This search goes through 10 sheets that contain nickel, calculating one electron affinity at a time with PBEsol in VASP, until one comes within 0.03 eV of 5.85 eV.

The table below collects the mean nearest-neighbour distance of the candidates, taken from earlier calculations.

```
candidate  mean nearest-neighbour distance (Å)
MnNiCl4                                   2.40
NiI2O8                                    1.82
CdNi2Br6                                  2.53
NiHgCl4                                   2.42
NiI2                                      2.68
CdNiCl4                                   2.42
NiRuCl6                                   2.28
NiCl2                                     2.36
Zn3NiBr8                                  2.55
NiBr2                                     2.50
```

Among sheets that contain nickel, earlier results suggest that the electron affinity is mostly smaller when the mean nearest-neighbour distance is larger. The search makes use of this trend. First, we calculate NiBr2. The result is 5.17 eV. That is too low. Moving to a smaller mean nearest-neighbour distance, we take NiRuCl6, whose mean nearest-neighbour distance is 2.28 Å. Its result is 5.85 eV. The search ends here, as this crystal matches what we were looking for.